## Screening crystals that contain sodium by density

Among 14 crystals that contain sodium, we look for one with a density of 3.198 g/cm³, within 0.200 g/cm³. We calculate candidates one by one with PBEsol in SIESTA 5.4.2.

Below we list the mean atomic mass of the candidates, known beforehand.

```json
[
  {"candidate": "Na2S3", "structure": "Cmc2_1", "mean atomic mass (u)": 28.43},
  {"candidate": "NaLi3AgBr2Cl3", "structure": "Imm2", "mean atomic mass (u)": 41.78},
  {"candidate": "NaCrWS4", "structure": "P2/m", "mean atomic mass (u)": 55.30},
  {"candidate": "K2Na3F5", "structure": "I4/mmm", "mean atomic mass (u)": 24.22},
  {"candidate": "Na4SrSeC", "structure": "P-6m2", "mean atomic mass (u)": 38.65},
  {"candidate": "NaNiSe2", "structure": "C2/c", "mean atomic mass (u)": 59.91},
  {"candidate": "Na5LiF6", "structure": "C2/m", "mean atomic mass (u)": 19.66},
  {"candidate": "NaPb3", "structure": "Cu3Au type", "mean atomic mass (u)": 161.15},
  {"candidate": "CsNaICl", "structure": "P4/mmm", "mean atomic mass (u)": 79.56},
  {"candidate": "Na6SbAsO8", "structure": "P23", "mean atomic mass (u)": 28.91},
  {"candidate": "NaAuBr2", "structure": "R-3m", "mean atomic mass (u)": 94.94},
  {"candidate": "NaMgAs", "structure": "P4/nmm", "mean atomic mass (u)": 40.74},
  {"candidate": "Na2BrCl", "structure": "P4/mmm", "mean atomic mass (u)": 40.33},
  {"candidate": "CsNa3Cl4", "structure": "Pm-3m", "mean atomic mass (u)": 42.96}
]
```

For crystals that contain sodium, earlier results link a higher mean atomic mass to a higher density in most cases. We let this steer the search.

The first candidate is NaCrWS4. It gives 4.773 g/cm³. The value is too high. Next comes K2Na3F5, whose mean atomic mass of 24.22 u is lower, and it gives 2.610 g/cm³. We fit a straight line to the last two results and read off a mean atomic mass of about 32.67 u. Next is Na6SbAsO8, whose mean atomic mass of 28.91 u is closest. It gives 3.259 g/cm³. The result lies within the tolerance of the target, which makes this the crystal we seek.